We searched 13 crystals of four elements for a volume per atom of 14.775 Å³ (within 0.800 Å³). The volume per atom of each candidate was computed in turn with r2SCAN in GPAW 26.7.0. We start from the mean atomic mass, known in advance for all candidates:

| candidate | mean atomic mass (u) |
|---|---|
| SiGeSnO6 (P1) | 35 |
| Si2GeSnO8 (Immm) | 31 |
| Ga4Bi2SbP (I-42m) | 106 |
| SrCaNi8Sn4 (I422) | 77 |
| YScIn2N4 (Cm) | 52 |
| AuBiTeSe (R3m) | 153 |
| Mg5HgTe3S3 (P3m1) | 67 |
| ZrTiWSi6 (P2) | 55 |
| K2CaC2O6 (R-3m) | 22 |
| SrLi3AlTe4 (P-43m) | 72 |
| ScTi2CuO6 (I-42m) | 30 |
| Ti4AlInN2 (P-3m1) | 45 |
| Al2Ga3InSb6 (P3m1) | 92 |

Among crystals of four elements, a higher mean atomic mass has mostly gone together with a larger volume per atom in earlier results. This trend guides which candidate we try next.

The first candidate is AuBiTeSe, with a volume per atom of 26.478 Å³. The value lies above the target, so we move to Ga4Bi2SbP, whose lower mean atomic mass of 106 u should help. It gives 27.839 Å³. The result for Ga4Bi2SbP moved away from the target, against the rule of thumb, so the mean atomic mass is not all that matters here. We continue the search. To bring the result down, we pick a crystal with a lower mean atomic mass, namely Ti4AlInN2 (45 u), and obtain 13.715 Å³. The last two results, joined by a straight line, suggest a mean atomic mass of about 50 u. Among the remaining crystals, YScIn2N4 with 52 u is closest. Its result is 12.817 Å³. The rule of thumb fails for YScIn2N4, whose result moved away from the target. The mean atomic mass is clearly not all that counts, but we keep going. Since the value is too low, the next candidate should have a higher mean atomic mass. We chose ZrTiWSi6, with 55 u, and found 14.593 Å³. This is within the tolerance of the target value, so this crystal is the one we were looking for, found after five runs.